## Among crystals of space group Cm, a crystal with the wanted band gap

This search covers 8 crystals of space group Cm and looks for a band gap of 3.89 eV within 0.20 eV, using B3LYP as implemented in VASP 6.6.1 for one candidate after another. The crystal structures were relaxed beforehand with PBE, not with the method used for these values. For every candidate we already know the mean atomic mass. It is listed below.

```
candidate    mean atomic mass (u)
Ga4Sb3As                       90
In4Sb3As                      112
ScAlGa4N6                      36
In8SbAsP6                      81
Al2GaN3                        28
ScAl2N3                        23
AlGa2In2As5                    77
MgMnSO                         32
```

Earlier results for crystals of space group Cm show that those with a higher mean atomic mass mostly have a smaller band gap. We use this to guide the choice among the candidates.

Our first calculation is for ScAl2N3: 5.32 eV. To bring the value down we choose a higher mean atomic mass: ScAlGa4N6 has 36 u and gives 3.89 eV. This is close enough to the target of 3.89 eV, and the search ends with this crystal after two runs.